To find out which biaxial strain in the (001) plane gives Ge2SiN4 (Cc) a minimum direct gap of 2.30 eV, within 0.04 eV, we carry out a series of PBE calculations in SIESTA. The crystal structures had been relaxed beforehand with PBEsol. Calculations are available only at the following settings: -2.4, -1.2, 0, +1.2 and +2.4 %.

At 0 %, the first run gives 2.86 eV. The value is too high, and the direction to move is not yet known, so a second run follows at −1.2 %. It yields 3.04 eV. A linear estimate from the last two points puts the target near +3.7 %, so we run at +2.4 %, the closest setting, and obtain 2.30 eV. The result lies within the tolerance of the target value, so no further runs are needed.

It is useful to see these runs side by side, so the table below repeats each of them in the order in which it was made.

```json
[
  {"strain (%)": 0, "minimum direct gap (eV)": 2.86},
  {"strain (%)": -1.2, "minimum direct gap (eV)": 3.04},
  {"strain (%)": 2.4, "minimum direct gap (eV)": 2.30}
]
```